## Adjusting biaxial strain in the (001) plane to obtain a given mean nearest-neighbour distance for VMn (CsCl type)

Aim: the biaxial strain in the (001) plane that brings the mean nearest-neighbour distance of VMn (CsCl type) to 2.4229 Å, within 0.0020 Å. Method: PBEsol in VASP. I can run the calculations only at the following settings: -3, -2, -1 and 0 %.

I start at 0 %. The result is 2.4571 Å. So far the value is too high. It is known that stretching a crystal usually moves its atoms apart. I therefore choose -1 % as the next setting and obtain 2.4449 Å.

A straight line through the last two runs reaches the target at about -2.8 %. The nearest available setting is -3 %, which gives 2.4226 Å. With this the target is met, and I close the search after three runs.